Aim: a crystal among 10 crystals of two elements with a volume per atom of 18.4 Å³, within 0.8 Å³. Method: PBE in VASP, one candidate at a time.

Known beforehand is the mean atomic mass of each candidate, as listed here:

| candidate | structure | mean atomic mass (u) |
|---|---|---|
| GaSb3 | R-3m | 108.75 |
| InBi | P4/nmm | 161.90 |
| AlNi | Cmmm | 42.84 |
| Cu3H | Pm-3n | 47.91 |
| ZrTa | Fd-3m | 136.09 |
| Ti5Si | P4/mmm | 44.57 |
| Si4C | P4/mmm | 24.87 |
| LiO2 | fluorite | 12.98 |
| NdMo | rock salt | 120.09 |
| HfGe3 | Pmm2 | 99.09 |

In earlier results for crystals of two elements, the ones with a higher mean atomic mass have mostly shown a larger volume per atom. This guides which candidate I try next.

I start with GaSb3. Its volume per atom comes out as 38.0 Å³. Too high. The next candidate has a lower mean atomic mass: Si4C (24.87 u). The result is 17.4 Å³. Linear estimate from the last two results: the target at a mean atomic mass near 28.94 u. The closest remaining candidate is AlNi, with 42.84 u, and it yields 12.1 Å³. For AlNi, the value went the wrong way, contrary to the rule of thumb, so the mean atomic mass does not decide everything. I go on. Since the result falls short of the target, I choose HfGe3, with a higher mean atomic mass of 99.09 u. It yields 18.4 Å³. This is the crystal sought. The search is complete.